# Which of the crystals that contain aluminium has the wanted band gap?

Here it is shown how one of 12 crystals that contain aluminium can be found with a band gap within 0.10 eV of 2.43 eV. Each calculation is made with r2SCAN in VASP 6.6.1 and covers a single candidate. A different method, PBEsol, had been used to relax the crystal structures before these calculations were made. Each candidate has a known mean atomic mass, and these values are listed in the following table.

\begin{tabular}{lr}
\hline
candidate & mean atomic mass (u) \\
\hline
Hf3V3Al6C10 (P-3m1) & 44.10 \\
Al4Pt (I4/m) & 60.60 \\
LiAlO2 (P4\_12\_12) & 16.48 \\
Al2GaInSb4 (Cm) & 90.69 \\
Al2RuN3 (Pmmn) & 32.84 \\
ZnAlGaO4 (R3m) & 32.30 \\
La2AlAs3 (P-6m2) & 88.26 \\
AlGaIn2As3P (Cm) & 72.76 \\
AlB3N4 (Pm) & 14.43 \\
Al2Ga5InN8 (I-4m2) & 39.34 \\
YVAl6 (Cmmm) & 37.72 \\
ScAl2In2N5 (R3m) & 39.86 \\
\hline
\end{tabular}

Among crystals that contain aluminium, a higher mean atomic mass has mostly been found together with a smaller band gap in earlier results. The search is guided by this rule.

1. To begin with, the band gap of LiAlO2 is calculated. It is 5.43 eV.
2. This result is too high, so a crystal with a higher mean atomic mass is chosen next: Al4Pt, whose mean atomic mass is 60.60 u. It gives 0.00 eV.
3. From the last two results, a straight line suggests a mean atomic mass of about 40.86 u. The candidate closest to this is ScAl2In2N5, with 39.86 u, and a value of 1.58 eV is found.
4. If a straight line is drawn through the last two results, the target is expected at a mean atomic mass of about 28.70 u. The closest candidate left is ZnAlGaO4 (32.30 u), for which 2.49 eV is obtained.

The crystal that was sought has thus been found.